Working out the pressure needed for a given minimum direct gap in ScAl2BiO6 (I-42m)

We wanted to find the pressure at which ScAl2BiO6 (I-42m) had a minimum direct gap of 2.67 eV, give or take 0.01 eV. For that we ran PBEsol in VASP. Only the settings 0, 2, 4 and 8 GPa are admissible for the calculations.

At 4 GPa, the starting point, the calculation gave 2.70 eV.
That was too high, and from one run we could not tell which way to move, so we ran a second one at 8 GPa. It gave 2.74 eV.
Since the last step made things worse, we switched to the other side with a run at 2 GPa and got 2.67 eV.
That fell inside the tolerance, and we were done after three runs.